Which share of Al replaced by B gives AlAs (zinc blende) a lattice parameter a of 4.930 Å, within 0.050 Å? Runs with PET-OMAD-S in UPET settle it. Calculations can be done at 0, 25, 75 and 100 % and at no other setting.

The first run, at 0 %, gives 5.679 Å. Starting at the extreme setting left a value that is too high. Every remaining setting lies on one side. The next run uses 75 % and gives 5.029 Å. The last step went the right way but not far enough. At 100 %, further on, the result is 4.778 Å. No available setting reaches 4.930 Å within the tolerance. The results for 75 % and 100 %, which are neighbours, enclose it. Of these, 75 % is closer, giving 5.029 Å. Drawing a straight line between them, the target is met near 85 %.

The table below lists all runs in the order they were made.

```
share replaced (%)  a (Å)
0                   5.679
75                  5.029
100                 4.778
```